The task is to find, among 13 crystals of the CsCl type, a crystal with a shear modulus of 117.1 GPa within 4.0 GPa. We use LDA in SIESTA and treat the candidates one by one. For each candidate, the mean nearest-neighbour distance is already known from previous calculations. The table collects these values.

| candidate | mean nearest-neighbour distance (Å) |
|---|---|
| AlIr | 2.574 |
| ZnCo | 2.420 |
| MnSi | 2.383 |
| YRh | 2.907 |
| AlCo | 2.420 |
| GaPd | 2.634 |
| AlRh | 2.557 |
| LiAu | 2.618 |
| TaW | 2.760 |
| AlNi | 2.455 |
| NbMo | 2.753 |
| InNi | 2.660 |
| AlRu | 2.560 |

The choice of the next candidate follows a trend seen in earlier results for crystals of the CsCl type: a larger mean nearest-neighbour distance mostly comes with a lower shear modulus. The first candidate is NbMo, and its shear modulus comes out as 91.6 GPa. This result is too low, so we turn to a crystal with a smaller mean nearest-neighbour distance: GaPd, whose mean nearest-neighbour distance is 2.634 Å. It gives 31.3 GPa. The result for GaPd moves away from the target, against the rule of thumb, so the mean nearest-neighbour distance is not all that counts. We continue the search. We are below the target and move to MnSi, whose mean nearest-neighbour distance of 2.383 Å is smaller. This gives 119.9 GPa. This is the crystal the search looks for, and the search ends after three runs.